Finding a wanted minimum optical phonon frequency among crystals that contain aluminium

The task is to find, among 9 crystals that contain aluminium, a crystal with a minimum optical phonon frequency of 137 cm⁻¹, within 4 cm⁻¹. Each candidate is calculated in turn with AM05 in SIESTA 5.4.2.

For each candidate, the volume per atom is known from earlier calculations and appears below.

```
candidate  structure  volume per atom (Å³)
AlAs            Pa-3                  21.3
Ba2NbAlO6      Fm-3m                  12.6
Al2Ru           Fddd                  13.7
Sc2AlN3        P-3m1                  10.2
BaAl4         I4/mmm                  22.9
CaAl2         I4/mmm                  21.4
AlRh2         I4/mmm                  13.4
AlSb            Pa-3                  26.8
Al5AuS8        F-43m                  18.5
```

Earlier results give us a hint for crystals that contain aluminium. Those whose volume per atom is larger mostly have a minimum optical phonon frequency that is lower, so we pick candidates with that in mind. For Al5AuS8, the first candidate, we obtain 69 cm⁻¹. That is too low, so the next candidate should have a smaller volume per atom: Sc2AlN3, with 10.2 Å³. It gives 187 cm⁻¹. A linear estimate from the last two results points to a volume per atom near 13.7 Å³. Among those left, Al2Ru is closest with 13.7 Å³, and its result is 135 cm⁻¹. This is close enough, so the search ends with this crystal after three runs.